One candidate at a time, the mean nearest-neighbour distance of 10 crystals of three elements is calculated with PBEsol in GPAW until one lies within 0.030 Å of 2.734 Å.

For every candidate, the known mean atomic mass is given in the following table.

```
candidate,structure,mean atomic mass (u)
CrCoTe2,P-3m1,91.53
BaAg2S2,P-3m1,83.44
GeSnO4,P2_1/c,42.56
Ca4SiGe7,R3m,58.07
TaAlAs,C2,94.28
TaSi5C6,P3m1,32.79
AlHSe2,Pnma,46.48
In3Ag4Au,P-6m2,121.61
CaRh2Si2,I4/mmm,60.41
CrMoN2,P4/mmm,43.99
```

Earlier results for crystals of three elements show that those with a higher mean atomic mass mostly have a larger mean nearest-neighbour distance, and this guides the choice.

First in line is CaRh2Si2, whose mean nearest-neighbour distance is 2.529 Å.

This is too low, so a crystal with a higher mean atomic mass is next: BaAg2S2, with 83.44 u. It gives 2.714 Å.

With this result, the crystal sought has been found.